Calculations with PBEsol in the unnamed code are used to find the uniaxial strain along z at which the shortest interatomic distance of ZnS (wurtzite) comes to 2.302 Å, within 0.001 Å. For this question the available settings are -3, -2.4, -1.8, -1.2, -0.6 and 0 %. No other values can be computed.

The search starts at 0 %, with a result of 2.319 Å.

It is known that stretching a crystal usually moves its atoms apart. As the value obtained so far is too high, the search moves to −0.6 %, and the result there is 2.315 Å.

A straight line through the last two runs reaches the target at about −2.55 %. The nearest available setting is −2.4 %, which gives 2.296 Å.

Following a straight line through the last two runs, the target lies near −1.83 %. The next run uses −1.8 %, the nearest setting, and gives 2.303 Å.

The target, 2.302 Å, is reached within the tolerance, so the search ends.